Which of 14 crystals of space group P-6m2 has a formation energy of -0.65 eV/atom, within 0.07 eV/atom? To answer this, the formation energy was calculated for one candidate at a time with SevenNet-0 in SevenNet.

Listed below is the mean nearest-neighbour distance for each candidate, as known from earlier calculations.

```
candidate,mean nearest-neighbour distance (Å)
Co2NiCu,2.4914
CoNiRu2,2.5309
Co5Cu,2.4609
TaMnZnAl9,2.6372
ZnIn2SnO6,2.0661
AlCo4Si,2.3253
TaInO2,2.2527
InNi2Sb,2.5438
Sc2AlInO6,2.0160
ZrCo6Si3Ge3,2.4179
LiSc4Pb,2.9897
TiNbAlC,2.3356
CaNi4Si2Pb,2.4791
Ni2SeS,2.3830
```

Earlier results for crystals of space group P-6m2 show that those with a larger mean nearest-neighbour distance mostly have a higher formation energy. This trend guided the choice of candidates. To begin, CaNi4Si2Pb is taken, giving a formation energy of -0.37 eV/atom. Too high. A crystal with a smaller mean nearest-neighbour distance is chosen, ZrCo6Si3Ge3 (2.4179 Å), and gives -0.44 eV/atom. Next, TaInO2 is chosen, since its mean nearest-neighbour distance of 2.2527 Å lies nearest to 2.2343 Å, where a straight line through the last two results meets the target. It gives -1.78 eV/atom. Joining the last two results by a straight line gives an estimated mean nearest-neighbour distance of about 2.3920 Å, and Ni2SeS, with 2.3830 Å, is the closest candidate left. Its result is -0.26 eV/atom. From a straight line through the two most recent results, the target corresponds to a mean nearest-neighbour distance of roughly 2.3496 Å. The nearest remaining candidate, TiNbAlC (2.3356 Å), gives -0.67 eV/atom. Because this result lies within the tolerance, this crystal is the one sought, identified after five runs.